An effective hole mass of 0.830 mₑ, to within 0.040 mₑ, is sought among 14 crystals that contain zinc. One candidate at a time is calculated with PBE in GPAW 26.7.0. All crystal structures had first been relaxed with r2SCAN before the values were calculated. The band gap of each candidate is known from earlier calculations and is listed in the following table.

```
candidate      structure  band gap (eV)
Zn2Cd9HgS12           Cm           1.07
MgZn3O4               Pm           1.34
ZnInSiN3              Cc           1.60
Zn12Te10SeS           P1           1.19
Mg3Zn2BeCd2S8       Cmm2           2.40
ZnGeO3               R3c           1.77
Zn3TeSe2          P6_3mc           0.61
ZnCd5Se5S             Cm           0.68
Zn3Al2S6              R3           2.57
ZnPb2Te2Se          P3m1           0.46
Zn2Cd3HgTe6           Cm           0.43
Zn4HgTe5             I-4           0.82
MgZnGe2O4             Cm           1.17
Zn2CdSnTe2Se2       Cmm2           0.44
```

In earlier results for crystals that contain zinc, the band gap and the effective hole mass mostly rise together: a larger band gap is accompanied by a larger effective hole mass. The choice of candidates follows this trend.

The first crystal calculated is Zn2CdSnTe2Se2, with an effective hole mass of 0.610 mₑ. Since the result is too low, a larger band gap is required. The candidate ZnCd5Se5S (0.68 eV) gives 0.208 mₑ. The result for ZnCd5Se5S moved away from the target, contrary to the rule of thumb, so the band gap is evidently not the only factor. The search is continued. As the value lies below the target, MgZn3O4 is selected, having a larger band gap of 1.34 eV. It gives 0.653 mₑ. A straight line through the last two results puts the target at a band gap of about 1.60 eV. Of the remaining candidates, ZnInSiN3 comes nearest (1.60 eV) and gives 0.817 mₑ. This crystal is accordingly taken as the one that was looked for, and no further crystals are examined.